The question is which of 10 point defects in crystals that contain zinc has a maximum gap near the Fermi level of 1.31 eV, within 0.05 eV. The maximum gap near the Fermi level is calculated with LDA in SIESTA 5.4.2, one candidate at a time.

Previous calculations have already provided the change in volume per atom of all candidates, as shown here:

```
candidate   crystal structure                                                             defect  change in volume (%)
ZnGaInTe4                 I-4                                         Ag-doped, cell of 35 atoms                 -0.29
MgZnSe2                  P3m1                                                           5.56% Sb                  1.41
ZnS                    P6_3mc                                                              25% P                  0.22
ZnTe                 wurtzite                                         Ge-doped, cell of 36 atoms                 -1.40
Mg5ZnO6                  P2/m                                                            8.33% N                  0.82
Zn3HgSe2S2               Amm2                                                           12.5% Sb                  2.14
Na2MgZnAs2              P-4m2  Ag-doped, −2% biaxial strain in the (001) plane, cell of 24 atoms                  0.96
Mg7ZnO8                  Cmmm                                                           14.3% Au                  5.98
MgZnO2                   P3m1                                                           11.1% Al                  0.00
ZnO                  wurtzite                                                            5.56% N                  0.01
```

Looking at earlier results for point defects in crystals that contain zinc, the ones with a larger change in volume per atom mostly show a smaller maximum gap near the Fermi level, so the change in volume per atom serves as a guide in the choice.

Starting with MgZnO2 with 11.1% Al, the result is 1.71 eV.

We are above the target, so I chose Ag-doped Na2MgZnAs2, which has a larger change in volume per atom (0.96 %). The calculation gives 0.49 eV.

A linear estimate from the last two results suggests a change in volume per atom of about 0.31 %. Among those left, ZnS with 25% P is closest with 0.22 %. Its result is 1.34 eV.

So this crystal is the one, found after three runs.